At what strain along [001] under uniaxial stress does the maximum zone-centre phonon frequency without LO shift of C (diamond) reach 1329 cm⁻¹, within 1 cm⁻¹? Calculations with GFN1-xTB in tblite answer this. Only -0.8, 0, +0.8 and +1.6 % are open to calculation.

At 0 %, the result is 1320 cm⁻¹. This is too low. With a single run the direction is unknown, so we test +0.8 % and get 1314 cm⁻¹. By a linear estimate, the target lies at about −1.20 %. The closest available setting is −0.8 %, and it gives 1328 cm⁻¹. So −0.8 % is the answer. It gives 1328 cm⁻¹, within tolerance.

The table lists all runs in the order they were made.

| strain (%) | max. phonon at Γ, no LO shift (cm⁻¹) |
|---|---|
| 0 | 1320 |
| 0.8 | 1314 |
| −0.8 | 1328 |